Here the target is a density of 8.16 g/cm³ for TiMo3N2 (Imm2), within 0.02 g/cm³, and the quantity we vary is the biaxial strain in the (001) plane. Calculations are done with PBE in VASP 6.6.1. Keep in mind that calculations are available only at -1, 0, +1 and +2 %, so the answer has to be one of these settings.

The first run, at 0 %, gives 8.37 g/cm³.

So far the result is too high. Recall that stretching a crystal usually lowers its density. Following that, we try +2 % next and obtain 8.16 g/cm³. The target is met within the tolerance, and the search is complete.